# Setting the pressure so that TiTaW2N4 (P3m1) has the required density

Problem: at which pressure does the density of TiTaW2N4 (P3m1) reach 11.127 g/cm³, to within 0.010 g/cm³? This is answered by calculations with PBE in VASP. The runs are restricted to 0, 1.5, 3, 4.5 and 6 GPa, and no other settings are available.

At 0 GPa the result is 10.992 g/cm³. The current result is too low. Given that pressure raises the density, 3 GPa is the sensible next choice, and it yields 11.128 g/cm³. That lies within the tolerance, and the search is complete after two runs. Interpolation between the runs puts the exact value of 11.127 g/cm³ at about 2.98 GPa.